The task is to find the share of Zr replaced by Hf at which the mean nearest-neighbour distance of Zr2NiPtGe2 (P-4m2) reaches 2.5711 Å, within 0.0005 Å. PBEsol calculations in the unnamed code provide the answer. We can run calculations only at 0, 33.3, 66.7, 83.3 and 100 %.

We start at 100 % and obtain 2.5682 Å.

Because the first run sits at an end of the range and falls short, the search continues on the one remaining side. Setting 66.7 % follows and yields 2.5710 Å.

The result lies within the tolerance, which ends the search after two runs.